Among 12 crystals that contain calcium, we look for one whose formation energy comes to -1.7956 eV/atom within 0.0900 eV/atom, calculating the formation energy with PBEsol in CP2K for one candidate after another. As a starting point, the following table lists the volume per atom for each candidate, as known from earlier calculations.

```json
[
  {"candidate": "SrCaTa2O6 (Imm2)", "volume per atom (Å³)": 12.56},
  {"candidate": "SrCaO2 (P4/mmm)", "volume per atom (Å³)": 15.45},
  {"candidate": "CaZnC2O6 (R-3)", "volume per atom (Å³)": 10.81},
  {"candidate": "Ca3AsBr3 (Pm-3m)", "volume per atom (Å³)": 28.97},
  {"candidate": "SrCaTi2O6 (Fm-3m)", "volume per atom (Å³)": 11.70},
  {"candidate": "SrCaTiPtO6 (I-4)", "volume per atom (Å³)": 11.78},
  {"candidate": "CaAgP (P-62m)", "volume per atom (Å³)": 19.40},
  {"candidate": "Ca4Zr3HfTe12 (P-1)", "volume per atom (Å³)": 30.41},
  {"candidate": "Ba4CaO5 (I4/m)", "volume per atom (Å³)": 20.06},
  {"candidate": "CaMgC2O6 (R-3)", "volume per atom (Å³)": 10.87},
  {"candidate": "CaZrTiPbO6 (F-43m)", "volume per atom (Å³)": 13.01},
  {"candidate": "Ca2Si (antifluorite)", "volume per atom (Å³)": 29.96}
]
```

Among crystals that contain calcium, a larger volume per atom has mostly gone together with a higher formation energy in earlier results. The search makes use of this tendency.

The first candidate is SrCaTiPtO6, whose formation energy comes out as -2.4346 eV/atom. Since the result falls short of the target, we turn to a larger volume per atom and take SrCaO2, with 15.45 Å³, which gives -2.8699 eV/atom. Contrary to the rule of thumb, SrCaO2 takes the result further from the target, which shows that the volume per atom is not the only factor at work. We continue the search all the same. Since the result falls short of the target, we turn to a larger volume per atom and take Ca3AsBr3, with 28.97 Å³, which gives -1.8540 eV/atom. The value lies within the tolerance, so this is the crystal the search was meant to find.